## Biaxial strain in the (0001) plane needed for the target in-plane stress of HfNb4C3 (P6_3/mmc)

At which biaxial strain in the (0001) plane does the in-plane stress of HfNb4C3 (P6_3/mmc) come to 10.4 GPa, within 1.0 GPa? We answer this with PET-OMAD-S calculations in UPET. Runs are possible only at -3, -1.5, +1.5 and +3 %.

Run 1 at −1.5 % gives −5.6 GPa.

It is known that more stretching needs more tensile stress. With the value too low, the next setting is +3 %, and it gives 9.8 GPa.

That lies within tolerance of the target of 10.4 GPa. The search ends after two runs.